# Going through crystals that contain copper for one with the wanted minimum optical phonon frequency

Looking for a minimum optical phonon frequency of 153.8 cm⁻¹ within 4.0 cm⁻¹ among 11 crystals that contain copper, calculating one candidate at a time with PBEsol in VASP.

For a start, here is the bulk modulus of each candidate from earlier calculations.

| candidate | bulk modulus (GPa) |
|---|---|
| AlCuIrRu (P4mm) | 232.88 |
| Co2Cu (CdI2 type) | 207.45 |
| YGaCu2O4 (P-3m1) | 133.36 |
| NbAlCoCu (P4mm) | 179.91 |
| TiCu4Ir (F-43m) | 203.83 |
| CuScO2 (P6_3/mmc) | 148.74 |
| Al2Cu (Cmcm) | 105.99 |
| Cu2BrCl (P3m1) | 56.88 |
| ZrNi4Cu (F-43m) | 198.12 |
| NiCuSe2S2 (P2/m) | 97.63 |
| Mg2AlCuS4 (I-42m) | 71.45 |

Earlier results for crystals that contain copper show that those with a higher bulk modulus mostly have a higher minimum optical phonon frequency, which helps pick the next candidate.

Mg2AlCuS4 goes first and gives 86.9 cm⁻¹.

Too low, so we chose NbAlCoCu, with a higher bulk modulus of 179.91 GPa. It gives 151.7 cm⁻¹.

That settles it: this is the crystal we were looking for.